Calculations with HSE06 in VASP are run on 12 crystals that contain gallium in turn. The aim is a minimum direct gap of 1.08 eV. The tolerance is 0.20 eV. The crystal structures were relaxed beforehand with PBEsol.

The search uses the known mean atomic mass of each candidate, given below.

```
candidate	mean atomic mass (u)
VGaS4 (Cmcm)	41.48
GaInP2 (P3m1)	61.62
ScGaCu2O4 (P-3m1)	38.22
GaIn4Sb5 (Imm2)	113.78
Al4GaBN6 (P3m1)	22.71
Al2Ga2SbAs3 (Amm2)	67.49
AlGa3Sb4 (R3m)	90.40
LiGaAs2O7 (C2)	30.77
AlGaBN3 (P3m1)	24.92
Al2GaAs2P (P3m1)	50.75
YGa2InO6 (R3)	43.92
Y2GaInO6 (R3)	45.83
```

For crystals that contain gallium, earlier results show a trend. Where the mean atomic mass is higher, the minimum direct gap is mostly smaller. The choice of candidates follows this trend. The first candidate is ScGaCu2O4. Its minimum direct gap comes out as 3.65 eV. The result lies above the target. The search moves to a higher mean atomic mass. The next candidate is Al2Ga2SbAs3, with 67.49 u. It yields 1.16 eV. This is the crystal the search was looking for. It was found after two runs.